Finding the biaxial strain in its plane that gives Zr4Se7S (single layer) the wanted electron affinity

At which biaxial strain in its plane does the electron affinity of Zr4Se7S (single layer) reach 5.04 eV, within 0.01 eV? I ran r2SCAN calculations in the unnamed plane-wave code to find out. The settings we could run are -1.5, 0, +1.5 and +3 %. Nothing in between was computed.

Starting at 0 % gives 5.14 eV.
The value is above the target, but one run says nothing about the slope. A second run at +3 % gives 5.04 eV.
That is within the tolerance, so the search stops here.